We search 12 crystals that contain fluorine for a band gap of 4.2 eV, within 0.2 eV, calculating one candidate after another with HSE06@PBE as implemented in GPAW 26.7.0. All calculations start from structures that had already been relaxed with r2SCAN. The mean atomic mass is already known for each candidate and is listed below.

```
candidate,structure,mean atomic mass (u)
Pb3IF5,Cmc2_1,93.7
LuF3,P-3m1,58.0
NaMgF3,Pnma,20.9
MgF2,Pa-3,20.8
Cs3KP2O6F2,Pmn2_1,45.3
Cd2HgF6,P-3m1,59.9
SbF3,Fm-3m,44.7
RbAlF4,Pmmn,31.4
Cs3RbAg2Bi2F12,P-4m2,67.3
K2TeOF4,Cmcm,37.2
K2PtF4,P4/mmm,49.9
CsNaBeF4,P6_3,34.4
```

Earlier results for crystals that contain fluorine show that those with a higher mean atomic mass mostly have a smaller band gap, which helps guide the choice here.

Our first calculation, for Pb3IF5, yields 3.9 eV.

The value falls short, so we move to Cs3RbAg2Bi2F12, with a lower mean atomic mass of 67.3 u, and obtain 4.3 eV.

This crystal fits the target of 4.2 eV, which ends the search.